Out of 9 crystals that contain tin, we wanted the one whose transverse speed of sound is 1.465 km/s, give or take 0.060 km/s. Each candidate was calculated in turn with SevenNet-l3i5, using SevenNet. What we did know from the start is the mean atomic mass of each crystal:

```json
[
  {"candidate": "Hf2SiSnO8", "structure": "Pmmm", "mean atomic mass (u)": 53},
  {"candidate": "FeCoSn2", "structure": "P6/mmm", "mean atomic mass (u)": 88},
  {"candidate": "Mg2SnS3", "structure": "Immm", "mean atomic mass (u)": 44},
  {"candidate": "NiAuSn2", "structure": "P3m1", "mean atomic mass (u)": 123},
  {"candidate": "SnSiO4", "structure": "F-43m", "mean atomic mass (u)": 35},
  {"candidate": "HgGeSnO", "structure": "R3m", "mean atomic mass (u)": 102},
  {"candidate": "Si5Ge6Sn", "structure": "Cm", "mean atomic mass (u)": 58},
  {"candidate": "W3GeSn2O15", "structure": "Cm", "mean atomic mass (u)": 52},
  {"candidate": "LiInSnO4", "structure": "Pmc2_1", "mean atomic mass (u)": 43}
]
```

For crystals that contain tin, earlier results suggest a trend: the mean atomic mass and the transverse speed of sound tend to move in opposite directions, so those with a higher mean atomic mass mostly have a lower transverse speed of sound. This guides which one to pick.

For the first run I took FeCoSn2, and the result is 2.165 km/s. This is more than the target, which points toward a higher mean atomic mass. NiAuSn2, with 123 u, gives 1.466 km/s. This is close enough to the target of 1.465 km/s, so the search ends here, after two runs.